Search among 10 crystals that contain mercury for an effective hole mass of 0.6 mₑ, tolerance 0.1 mₑ. Each candidate run separately with r2SCAN in VASP. Earlier calculations give the band gap of each candidate. They are listed below.

```
candidate      structure  band gap (eV)
Mg4Hg2Te4SeS          C2           1.37
Cd2HgTe2S           Imm2           0.47
Mg3HgTe2S2          P3m1           0.99
MgZnCd2Hg2Te6         C2           0.84
HgF2            fluorite           1.44
Mg5Cd6HgTe6S6       P31m           0.88
Zn3HgTe2Se2           Cm           0.73
MgCd2HgS4           P3m1           1.18
Cd5HgTe6              Cm           0.83
Zn5HgS6             P3m1           1.40
```

Among crystals that contain mercury, earlier results link a larger band gap to a larger effective hole mass in most cases. The choice follows this.

Cd5HgTe6 first. Result: 0.2 mₑ.

Under target, so larger band gap next. Candidate Mg3HgTe2S2, band gap 0.99 eV. Result: 0.3 mₑ.

Too low a result points to a larger band gap, and Mg4Hg2Te4SeS, at 1.37 eV, is calculated next, yielding 0.4 mₑ.

This is below the target, so a crystal with a larger band gap is next: HgF2, with 1.44 eV. It gives 2.6 mₑ.

Linear estimate: band gap near 1.38 eV. Nearest remaining candidate is Zn5HgS6, at 1.40 eV. Got 0.6 mₑ.

This is the crystal we were looking for. The search ends.